The task is to find the biaxial strain in the (11-20) plane at which Mg2Zn3Cd3O8 (P3m1) has a volume per atom of 14.005 Å³, to within 0.020 Å³. Each run uses SevenNet-0 in SevenNet 0.13.0. Runs can only be done at -1.2, 0, +1.2 and +2.4 %. Nothing in between is available.

At +2.4 %, the first calculation yields 14.311 Å³. We know that stretching a crystal usually gives it more volume. With the value so far too high, the next setting to try is +1.2 %. It gives 14.152 Å³. Joining the last two results by a straight line gives about +0.1 % for the target. At 0 %, the nearest setting, the result is 14.007 Å³. With 14.007 Å³ at 0 %, the target is reached.